## Finding the biaxial strain in the (010) plane that gives Cr3Te4 (C2/m) a chosen density

Suppose we want the density of Cr3Te4 (C2/m) to be 6.46 g/cm³, within 0.01 g/cm³. At which biaxial strain in the (010) plane does this happen? We find out through calculations with PBE, run in the unnamed plane-wave code. Only -3, -2, -1 and 0 % are available as settings for the runs, and any answer must be chosen from among them.

A first run at 0 % gives us 6.39 g/cm³.

Since the result so far is too low and since stretching a crystal usually lowers its density, the sensible next step is −2 %. Running it gives 6.55 g/cm³.

A linear estimate from the last two runs points to roughly −0.9 %. The nearest setting we can use is −1 %, which gives 6.47 g/cm³.

This is close enough to 6.46 g/cm³ to count as a match, so no further runs are needed. In total we made three runs.